In this example we search for a value of the strain along [11-20] under uniaxial stress. At that value, the mean nearest-neighbour distance of SiC (P6_3mc) should be 1.8811 Å, give or take 0.0009 Å. We use PBEsol in CP2K for every run. Keep in mind that only a few settings are available. They are -2, -1, 0, +1 and +2 %.

The first run is at 0 %. It gives 1.8890 Å. The current value is too high. Here the physics helps, since stretching a crystal usually moves its atoms apart. The next setting is therefore −2 %. It gives 1.8736 Å. A linear estimate from the last two runs points to about −1.0 %. We cannot use that exact value. The closest setting is −1 %, and it gives 1.8812 Å. This is within the tolerance. So the search stops here.